Sn4PbTe5 (I4/mmm): the biaxial strain in the (100) plane that gives a density of 6.53 g/cm³ within 0.01 g/cm³ is sought. Each run uses PET-MAD-S 1.6 in UPET. The available settings are 0, +1, +2 and +3 %, and no others can be run.

Starting at +3 %: 6.38 g/cm³. As stretching a crystal usually lowers its density, a value that is too low calls for a step toward +2 %. That run gives 6.46 g/cm³. Drawing a line through the last two results gives about +1.1 %. At +1 % the result is 6.54 g/cm³. This is within tolerance of the target, so the search ends.